Crystals of space group R32 that contain oxygen screened for a given Debye temperature

This search went through 10 crystals of space group R32 that contain oxygen to find one with a Debye temperature of 584 K, within 10 K, with the Debye temperature obtained for each candidate in turn from MACE-MPA-0 calculations in MACE.

We started from the volume per atom of the candidates, which earlier calculations had already provided, as given below.

| candidate | volume per atom (Å³) |
|---|---|
| Sc2PbB2O7 | 17.2 |
| Sc2AlBiO6 | 12.7 |
| NaSr6LiIr2O12 | 14.3 |
| ScInO3 | 12.6 |
| SrSc2B2O7 | 17.0 |
| LiCuBi2O6 | 13.3 |
| ScFeO3 | 11.4 |
| ScGa3B4O12 | 9.6 |
| MgGeO3 | 10.0 |
| GaInO3 | 11.6 |

Previous results for crystals of space group R32 that contain oxygen pointed to a lower Debye temperature in those with a larger volume per atom, and this served as the guide for the search.

1. We started with GaInO3, which gave 484 K.
2. That was too low, so a crystal with a smaller volume per atom came next: ScGa3B4O12, whose volume per atom was 9.6 Å³. It gave 617 K.
3. From the last two results, a linear estimate pointed to a volume per atom of about 10.1 Å³. Among the remaining candidates, MgGeO3 was closest, with 10.0 Å³, and its result was 674 K.
4. MgGeO3 did not follow the rule of thumb, and its result ended further from the target. The volume per atom therefore did not fully decide the outcome, and we carried on. Because the last result was too high, ScFeO3, with a larger volume per atom of 11.4 Å³, was calculated next and gave 588 K.

With this result close enough to 584 K, the search among the crystals was complete.